A series of PBEsol calculations with VASP was used to identify the thickness of a film with (100) faces at which the density of states near the Fermi level of WSiGe (P4/nmm) comes to 0.559 states/eV per atom, within 0.002 states/eV per atom. Calculations are available only at the following settings: 6.5, 8.1, 9.8 and 11.4 Å.

The first run, at 11.4 Å, gives 0.525 states/eV per atom.
The first run used the extreme setting and returned a value that was too low. This left settings on a single side of it, of which 9.8 Å was tried next. The result was 0.554 states/eV per atom.
The direction was correct but the step too small, and a further run at 8.1 Å yields 0.558 states/eV per atom.
The result is within the tolerance, so no further runs were required.